Pressure needed for a chosen mean nearest-neighbour distance in InN (wurtzite)

I look for the pressure that gives InN (wurtzite) a mean nearest-neighbour distance of 2.1655 Å, within 0.0010 Å. Method: PBE+D3, run in SIESTA. Only 0, 1.5, 3 and 4.5 GPa can be computed, so I stay with those.

I start at 0 GPa. It gives 2.1909 Å. So far the result is too high. I know that pressure usually brings the atoms closer together. That points to 1.5 GPa, and there I got 2.1816 Å. From a straight line through the last two runs: about 4.1 GPa. Next run at 4.5 GPa, the closest I can use. Result: 2.1655 Å. Done. 4.5 GPa gives 2.1655 Å, close enough to 2.1655 Å.